# Strain along [1-100] under uniaxial stress as a means of setting the volume per atom of W2Se3S (P3m1)

We determine the strain along [1-100] under uniaxial stress at which the volume per atom of W2Se3S (P3m1) reaches 19.082 Å³ to within 0.010 Å³, using PBE+D3(BJ) calculations in VASP 6.6.1. Runs are available exclusively at -1.5, -1, -0.5 and 0 %, and no intermediate settings were examined.

The first calculation, at 0 %, gives 19.216 Å³. The result to date is too high. It is established that stretching a crystal usually gives it more volume, so the search continues with -0.5 %, for which a value of 19.151 Å³ is obtained.

The last two runs, joined by a straight line, indicate a setting of about -1.03 %. The nearest available choice is -1 %, returning 19.088 Å³. The result agrees with 19.082 Å³ to within the tolerance, so the search ends here, after three runs in total.

The table below collects every run reported here, in the sequence in which it was performed.

| strain (%) | volume per atom (Å³) |
|---|---|
| 0 | 19.216 |
| -0.5 | 19.151 |
| -1 | 19.088 |